### Band gap of KNaH2S2 (Pm) as a function of share of S replaced by Se

At which share of S replaced by Se does the band gap of KNaH2S2 (Pm) come to 2.62 eV, within 0.04 eV? Runs with PBEsol in GPAW were made to find out. These calculations used structures relaxed previously with r2SCAN. The set of settings was fixed in advance at 0, 25, 50, 75 and 100 %, so runs could be made at these values only.

At 50 %, the first run gave 2.52 eV.
The value was too low. With only one run, the direction was unknown, so a second run followed at 100 %, giving 2.29 eV.
A linear estimate from the last two runs put the target at about 28 %. The run was made at 25 %, the nearest available, and gave 2.74 eV.
Neither 25 % nor 50 %, adjacent among the available settings, gave a result within the tolerance, although 2.62 eV lay between their results. Interpolating linearly between the two suggested about 39 %. The better result came from 50 %, with 2.52 eV.

The table below records every run in the order in which it was carried out.

| share replaced (%) | band gap (eV) |
|---|---|
| 50 | 2.52 |
| 100 | 2.29 |
| 25 | 2.74 |